Which thickness of a film with (11-20) faces brings NaLaSeO (R3m) to the desired band gap

The question was at which thickness of a film with (11-20) faces the band gap of NaLaSeO (R3m) comes to 3.115 eV, within 0.050 eV. I answered it by calculations with r2SCAN in the unnamed plane-wave code. The crystal structures had been relaxed beforehand with PBE. Please keep in mind that the runs are restricted to 4, 8, 12 and 16 Å.

The first run, at 16 Å, gave 2.122 eV. 8 Å was tried next, because the first run, made at the end of the range of settings, gave a value that was too low and left candidates on one side only. It gave 2.859 eV. Since the last step helped but did not go far enough, I continued to 4 Å, which gave 3.114 eV. As this is within the tolerance, no further runs were needed. The search took three runs in total.